I search 10 crystals that contain antimony for a shear modulus of 22 GPa ± 2 GPa, calculating one candidate after another with MACE-MPA-0 in MACE.

Earlier calculations supply the following formation energies for the candidates.

| candidate | structure | formation energy (eV/atom) |
|---|---|---|
| In12BiSb4AsP6 | Cm | -0.12 |
| Sc4PdPt3Sb4 | P-43m | -1.14 |
| GaIn4Sb3As2 | R3m | -0.16 |
| Al2SbAs | Cm | -0.30 |
| GaIn4Sb5 | I-4m2 | -0.12 |
| B6SbAsP4 | C222 | -0.14 |
| Ga8SbAsP6 | Cm | -0.36 |
| Al2Ga2SbAs3 | Pm | -0.35 |
| Rh3IrSb4Se4 | R3 | -0.53 |
| Al2GaSb2As | Imm2 | -0.23 |

For crystals that contain antimony, earlier results show formation energy and shear modulus mostly moving in opposite directions: a higher formation energy usually means a lower shear modulus. I pick candidates accordingly.

1. First, In12BiSb4AsP6: 17 GPa.
2. Too low. I pick Al2GaSb2As, with a lower formation energy of -0.23 eV/atom, and get 27 GPa.
3. A straight line through the last two results puts the target at a formation energy of about -0.17 eV/atom. Of those left, GaIn4Sb3As2 comes nearest (-0.16 eV/atom), and it gives 19 GPa.

After three runs, I find no untried candidate with a formation energy between -0.23 eV/atom and -0.16 eV/atom, which is the range where the results so far and the search rule place the wanted crystal. The closest result was that of GaIn4Sb3As2, at 19 GPa.